Calculations with UPET at the PET-MAD-S 1.6 level were used to find the biaxial strain in the (001) plane for which the basal-plane lattice thermal conductivity at 300 K of Cu2ZnSnSe4 (I-4) lies within 0.04 W/(m K) of 5.79 W/(m K). Only a fixed set of settings could be run, namely -2, -1, 0, +1 and +2 %.

At 0 %, the first calculation yielded 5.44 W/(m K). Too low a value and no indication of direction led to a second run, at -1 %, which yielded 5.67 W/(m K). The change was in the right direction but too small. A run at -2 % gave 5.76 W/(m K). This is within the tolerance, so the search ended there after three runs.